The question is which of 8 point defects in crystals that contain nitrogen has a defect formation energy of 2.3 eV, within 0.3 eV. The defect formation energy is calculated with MACE-MPA-0 in MACE, one candidate at a time.

Input data: the maximum shift of a host atom of each candidate, from earlier calculations.

```
candidate  crystal structure                                      defect  max. shift of a host atom (Å)
Ge3Sn3N8                 P-6           Li interstitial, cell of 29 atoms                          0.177
CrMo3N4                P-6m2  Mo vacancy (site 2 of 2), cell of 31 atoms                          0.174
Al2B3N5                   C2   B vacancy (site 2 of 2), cell of 29 atoms                          0.244
ScAlN2                   R3m                Al vacancy, cell of 27 atoms                          0.598
Mg2SiGeN4                 Pc   N vacancy (site 4 of 4), cell of 31 atoms                          0.244
Y2ScInN4              I4/mmm                In vacancy, cell of 31 atoms                          0.143
YSc2In2N5               C2/m         Sc-on-In antisite, cell of 30 atoms                          0.081
Zr2Hf3N5                R-3m  Hf vacancy (site 2 of 2), cell of 29 atoms                          0.119
```

Earlier results for point defects in crystals that contain nitrogen show a trend. Those with a larger maximum shift of a host atom mostly have a higher defect formation energy. This guides the choice of candidates.

The first calculation is for the B vacancy in Al2B3N5. The result is 5.3 eV. The last result is too high. A crystal with a smaller maximum shift of a host atom is next. This is the Hf vacancy in Zr2Hf3N5, with a maximum shift of a host atom of 0.119 Å. It gives 2.4 eV. This crystal is the one sought. The search ends after two runs.